Finding the biaxial strain in the (0001) plane at which Zn3Cd2SeS4 (R3m) has a given density

The task is to find the biaxial strain in the (0001) plane at which Zn3Cd2SeS4 (R3m) has a density of 4.852 g/cm³. A deviation of 0.010 g/cm³ is allowed. Each run is a calculation with Stillinger-Weber, done in LAMMPS. The allowed settings are -3.6, -2.4, -1.2 and 0 %. We cannot run a calculation at any other setting.

First, a run at 0 %. This gives 4.718 g/cm³.

The value so far is too low. We know that stretching a crystal usually lowers its density. So the next setting is −1.2 %, on the side this points to. It gives 4.786 g/cm³.

Fit a straight line to the last two points. The target falls at about −2.4 %. So the next run is at −2.4 %. It gives 4.855 g/cm³.

That is within the tolerance, and no further run is needed.

The next table sums up every run described above. The order is the order of the runs.

```json
[
  {"strain (%)": 0, "density (g/cm³)": 4.718},
  {"strain (%)": -1.2, "density (g/cm³)": 4.786},
  {"strain (%)": -2.4, "density (g/cm³)": 4.855}
]
```